The task is to find, among 13 crystals that contain indium, a crystal whose mean nearest-neighbour distance is 2.860 Å, to within 0.040 Å. Each candidate is calculated in turn with LDA in CP2K.

The following table lists the candidates together with their mean atomic mass, which is already known.

<table>
<tr><th>candidate</th><th>structure</th><th>mean atomic mass (u)</th></tr>
<tr><td>Al2Ga3InSb3N3</td><td>P31m</td><td>65.4</td></tr>
<tr><td>Al2InBSb4</td><td>P3m1</td><td>83.3</td></tr>
<tr><td>In2Te3</td><td>Cmc2_1</td><td>122.5</td></tr>
<tr><td>ZnInCuSe3</td><td>Cm</td><td>80.1</td></tr>
<tr><td>ScAlGaInN4</td><td>Pm</td><td>39.1</td></tr>
<tr><td>In2Te2S</td><td>R-3m</td><td>103.4</td></tr>
<tr><td>Y3AlInN5</td><td>R3m</td><td>47.9</td></tr>
<tr><td>ZnIn2SnO6</td><td>P-6m2</td><td>51.0</td></tr>
<tr><td>ScInN2</td><td>P-4m2</td><td>46.9</td></tr>
<tr><td>InBN2</td><td>P-4m2</td><td>38.4</td></tr>
<tr><td>InCuH2O2</td><td>C2</td><td>35.4</td></tr>
<tr><td>InTe</td><td>rock salt</td><td>121.2</td></tr>
<tr><td>ScIn2AsP2</td><td>P-6m2</td><td>68.6</td></tr>
</table>

Since earlier results for crystals that contain indium show that a higher mean atomic mass mostly goes with a larger mean nearest-neighbour distance, we can use the mean atomic mass to guide the choice.

For the first candidate, ScIn2AsP2, the mean nearest-neighbour distance is 2.538 Å. That is too low, so the next candidate should have a higher mean atomic mass: Al2InBSb4, at 83.3 u. It gives 2.527 Å. Contrary to the rule of thumb, Al2InBSb4 takes us further from the target. This shows that the mean atomic mass is not the only thing that matters, and we go on. As the value falls short of the target, a crystal with a higher mean atomic mass is chosen next. This is In2Te2S, at 103.4 u, and the result is 2.840 Å. That is close enough to 2.860 Å, and the search ends with this crystal.